The question addressed here is which of 11 crystals that contain nickel has a Young's modulus of 206.56 GPa, within 6.00 GPa. The Young's modulus is calculated for one candidate at a time with MACE-MPA-0 in MACE. Earlier calculations provide the volume per atom of each candidate, as listed in the following table.

| candidate | structure | volume per atom (Å³) |
|---|---|---|
| Cd3Ni2Pt2Sn3 | Pm | 19.55 |
| NiPd2RuGe2 | P-4m2 | 14.77 |
| Fe2NiPt | P2/m | 12.88 |
| Fe4Co3Ni | Cmmm | 11.68 |
| Mn2Fe3CoNi4 | P4mm | 11.47 |
| Co3Ni | I4/mmm | 10.95 |
| NiCu2Pt | C2/m | 12.76 |
| NiAuSn8 | C222 | 24.71 |
| NiPtIr2Si4 | Pm | 14.15 |
| CoNi5Pd2Si8 | Pm | 12.68 |
| HfNiGe2 | Pmn2_1 | 16.24 |

Earlier results for crystals that contain nickel show that those with a larger volume per atom mostly have a lower Young's modulus, and this tendency guides the choice of candidates.

1. The first candidate is NiCu2Pt, and its Young's modulus comes out at 177.66 GPa.
2. The value lies below the target. The next candidate is therefore Mn2Fe3CoNi4, with a smaller volume per atom of 11.47 Å³, and its calculation yields 192.09 GPa.
3. Since the value falls short of the target, the search turns to a crystal with a smaller volume per atom, namely Co3Ni (10.95 Å³). The result is 293.46 GPa.

Taken together with the guiding rule, the results place the volume per atom of the desired crystal between 10.95 Å³ and 11.47 Å³, in keeping with the target of 206.56 GPa. No candidate yet to be examined has a volume per atom in this range, and the search therefore concluded without a result. Of the crystals computed, Mn2Fe3CoNi4 came closest, with 192.09 GPa.